For MoSi2 (I4/mmm), the in-plane stress should reach -8.52 GPa, within 1.00 GPa. The task is to find the biaxial strain in the (001) plane at which this happens. Each run is a PBEsol calculation in VASP. We were limited to runs at -2, -1, +1 and +2 %.

At +2 %, the first run gives 9.21 GPa. So far the result is too high. Since more stretching needs more tensile stress, the next setting should be +1 %. The run with +1 % gives 4.80 GPa. I drew a straight line through the last two results. It meets the target at about -2.0 %. The nearest setting is -2 %, which gives -10.81 GPa. The target is bracketed by the runs at -2 % and +1 %. A run in between, at -1 %, gives -5.21 GPa. Between -2 % and -1 % there is no further setting. The target of -8.52 GPa lies between their two results. Still, both are outside the tolerance. Of the two, -2 % comes closest with -10.81 GPa. A linear estimate gives about -1.6 % for the target.